Among 11 crystals of space group P4_2/mnm, which reaches a net spin moment per atom of 0.9 μB to within 0.1 μB? VASP 6.6.1 calculations with PBE, one candidate at a time, will tell.

Previous calculations provide the mean nearest-neighbour distance for each candidate, shown in the table.

\begin{tabular}{lr}
\hline
candidate & mean nearest-neighbour distance (Å) \\
\hline
Cr2TeO6 & 1.97 \\
NiO & 1.92 \\
MnO2 & 1.89 \\
Ta2VO6 & 2.01 \\
FeF2 & 2.00 \\
Ta2NiO6 & 2.00 \\
CoF2 & 2.03 \\
MnF2 & 2.12 \\
CoSn3 & 2.65 \\
Ta2FeO6 & 2.01 \\
CrF2 & 1.98 \\
\hline
\end{tabular}

Earlier results for crystals of space group P4_2/mnm show that those with a larger mean nearest-neighbour distance mostly have a smaller net spin moment per atom. This guides the choice of candidates.

FeF2 comes first and gives 0.0 μB. Since that is too low, NiO, with a smaller mean nearest-neighbour distance of 1.92 Å, is next. Result: 0.9 μB. It meets the target 0.9 μB, and the search ends with this crystal.